At which biaxial strain in the (0001) plane does the phonon-limited hole mobility at 300 K in the strained plane of GaBAsN (P-6m2) reach 985.7 cm²/(V s), within 5.0 cm²/(V s)? We answer this with r2SCAN+D3(BJ) calculations in VASP 6.6.1. Mobilities combine HSE06 bands (VASP) with GGA electron–phonon couplings (Quantum ESPRESSO). Only the settings -0.5, 0, +0.5 and +1 % are available, so the search is limited to these values.

Run one is at 0 %. It gives 1039.4 cm²/(V s).

Too high so far. To learn which way to move, we add a run at -0.5 %, which gives 989.0 cm²/(V s).

That is within the tolerance, and the search ends after two runs.